To find the isotropic strain for which the energy above the undeformed crystal of AgInTe2 (chalcopyrite) is 17 meV/atom (within 1 meV/atom), I ran a series of PBE calculations in the unnamed plane-wave code. Only +0.75, +1.5, +2.25 and +3 % can be used as settings.

Starting at +3 %, I obtain 29 meV/atom. At this point the result was too high. It is known that the energy rises as the crystal is deformed further, so the next run used +1.5 % and gave 8 meV/atom.

With the target between the values at +1.5 % and +3 %, I chose +2.25 %, which lies between these settings, and obtained 17 meV/atom. This is within the tolerance of the target, so I stopped the search here.

For reference, all of these runs are collected in the following table in the order I made them.

| strain (%) | energy above the undeformed crystal (meV/atom) |
|---|---|
| 3 | 29 |
| 1.5 | 8 |
| 2.25 | 17 |